Search over pressure for the mean nearest-neighbour distance of Be4Te3Se (P-4m2)

The aim is the pressure at which Be4Te3Se (P-4m2) has a mean nearest-neighbour distance of 2.32 Å, within 0.01 Å. Runs with r2SCAN in VASP are used to find it. Runs are available only at 0, 2, 4 and 6 GPa.

A first calculation at 4 GPa yields 2.34 Å. It is known that pressure usually brings the atoms closer together. The value so far being too high, 6 GPa was chosen next and gave 2.32 Å. This lies within the tolerance of the target, so the search ends.